To find the share of Ga replaced by Al that gives Ga5InN6 (Pm) a band gap of 2.043 eV within 0.030 eV, I ran a series of TPSS calculations with VASP 6.6.1. I could run the calculations only at the following settings: 0, 40, 60, 80 and 100 %.

At 0 %, the first calculation yielded 0.856 eV. At the extreme setting used first, the result came out too low. This left settings on one side only, and the following run, at 40 %, gave 1.470 eV.

A straight line through the last two runs reaches the target at about 77 %. The nearest available setting is 80 %, and it gave 1.983 eV. That step moved toward the target without reaching it. The next run, further on at 100 %, gave 2.143 eV. This search found no suitable setting. For the neighbouring settings 80 % and 100 %, the results lie on either side of 2.043 eV, each outside the tolerance. I take 80 %, at 1.983 eV, as the closest, and linear interpolation suggests about 88 %.